Aim: find which of 12 crystals of two elements has a band gap of 3.121 eV, within 0.200 eV. The band gap is calculated with G0W0@PBE in ABINIT 10.8.3, one candidate at a time. These calculations start from structures relaxed with another method, LDA. The candidates, with their known mean atomic mass:

| candidate | structure | mean atomic mass (u) |
|---|---|---|
| CO2 | Fd-3m | 14.67 |
| MgTe | P6_3/mmc | 75.95 |
| La2O3 | P-3m1 | 65.16 |
| K2Se | antifluorite | 52.39 |
| K2Te | P6_3/mmc | 68.60 |
| Cs2Te | P6_3/mmc | 131.14 |
| ZrO2 | P4_2/nmc | 41.07 |
| AlSb | wurtzite | 74.37 |
| SrF2 | fluorite | 41.87 |
| SnO2 | rutile | 50.24 |
| ZnSe | zinc blende | 72.18 |
| MgO | zinc blende | 20.15 |

Among crystals of two elements, a higher mean atomic mass mostly goes with a smaller band gap, according to earlier results. We use this to choose the next candidate.

Run 1 is for La2O3. It gives 5.338 eV.

The result is too high. Next is a crystal with a higher mean atomic mass: MgTe, with 75.95 u. It gives 1.619 eV.

A linear estimate places the target near a mean atomic mass of 71.59 u. The next candidate is ZnSe (72.18 u), the closest of those remaining, with a result of 2.264 eV.

The result is too low. Next is a crystal with a lower mean atomic mass: K2Te, with 68.60 u. It gives 3.001 eV.

This crystal is the one sought. The search ends.